Target band gap in crystals of space group P-42m: candidate search

The question is which of 15 crystals of space group P-42m reaches a band gap of 2.545 eV within 0.080 eV. Calculations with PBEsol in VASP address one candidate at a time. For each candidate, the formation energy is already available from earlier calculations. Values are listed below.

```
candidate      formation energy (eV/atom)
Al4AsPN2                          -0.6805
CdHg5Sb4                           0.2041
LaScAl4Bi2O12                     -2.7393
Ga4AsPN2                          -0.2077
B4AsPN2                           -0.1792
Zn2CdSb2                           0.1773
Ag2HgI4                           -0.4199
SrLiAl2InP4                       -0.4985
TaNbCu6Se8                        -0.4867
Al2GaInN4                         -0.8618
In4AsP2N                          -0.0467
ZrHf2TiSe8                        -1.0043
Zn2CdAs2                           0.0997
ScGa2InN4                         -0.6832
Na2HgI4                           -0.9595
```

Earlier results for crystals of space group P-42m show that those with a higher formation energy mostly have a smaller band gap. This guides the choice of candidates. The search begins with ScGa2InN4, which gives 1.740 eV. The value is too low. Na2HgI4, with a lower formation energy of -0.9595 eV/atom, comes next and gives 1.939 eV. That is too low. Next comes a crystal with a lower formation energy: ZrHf2TiSe8, at -1.0043 eV/atom. It gives 0.218 eV. ZrHf2TiSe8 moves the value away from the target. The rule of thumb fails here, and formation energy is not the only factor. The search continues. To bring the value up, we choose a crystal with a lower formation energy, namely LaScAl4Bi2O12 (-2.7393 eV/atom). The result is 2.531 eV. With a target of 2.545 eV, this crystal meets the criterion, and no further crystals are needed.